At which biaxial strain in the (0001) plane does the density of TaNb2C3 (P-3m1) reach 9.744 g/cm³, within 0.020 g/cm³? Calculations with PBE in GPAW answer the question. Calculations are available only at -1.6, -0.8, 0, +0.8 and +1.6 %.

The calculation at 0 %, the first in the series, gives 9.939 g/cm³.

The value found up to this point is too high. Stretching a crystal usually lowers its density, so the search moves to +1.6 %, where the result is 9.741 g/cm³. That is close enough to the target of 9.744 g/cm³, and the search stops here.